Setting share of Ir replaced by Ru so that Ir (fcc) has the wanted lattice parameter a

The aim is to find the share of Ir replaced by Ru at which Ir (fcc) has a lattice parameter a of 3.8152 Å, to within 0.0030 Å. The runs use PBEsol in VASP 6.6.1. The settings available for the runs are 0, 25, 50, 75 and 100 %, and no others.

At 100 %, the first result is 3.7682 Å. The value from the first run, made at the extreme setting, is too low. With only one direction left, we take 50 % next. The result is 3.7975 Å. A straight line through the last two runs reaches the target at about 20 %. The nearest available setting is 25 %, which gives 3.8151 Å. The result matches the target within the tolerance, so we stop here.